A screen of crystals that contain gallium by formation energy

Here the question is which of 13 crystals that contain gallium gives a formation energy of -0.606 eV/atom. A deviation of 0.090 eV/atom is allowed. The formation energy is calculated candidate by candidate, using PBE+U in VASP. The table lists the mean atomic mass of each candidate. These values are already known.

```
candidate,structure,mean atomic mass (u)
Gd2Ga3Ge4,Cmce,90.47
Eu3Ga3Sn4,I-43d,113.99
Gd5Ga3B,P6_3/mcm,111.80
GdCr6Ga6,Immm,68.27
LiVGaO4,C2/c,27.37
Mg2GaFeO5,Ima2,28.24
Li4Mn3GaO8,C2,24.39
Gd2Al15Ga3Pd6,R32,60.27
Eu2Y3GaCo5,Cmcm,85.00
GdGa9Ni2,P6/mmm,75.18
GdAl2Ga2Ni,Cmcm,68.23
Sr3CrGa2O8,P2_1,41.59
Eu2MnGa8,P4/mmm,83.33
```

Among crystals that contain gallium, a higher mean atomic mass mostly goes with a higher formation energy. Earlier results show this. We use it to pick the next candidate. First comes GdCr6Ga6. Its result is -0.097 eV/atom. The value is too high. The next crystal, Gd2Al15Ga3Pd6, has a lower mean atomic mass: 60.27 u. It gives -0.602 eV/atom. The search ends here. This crystal is the one sought.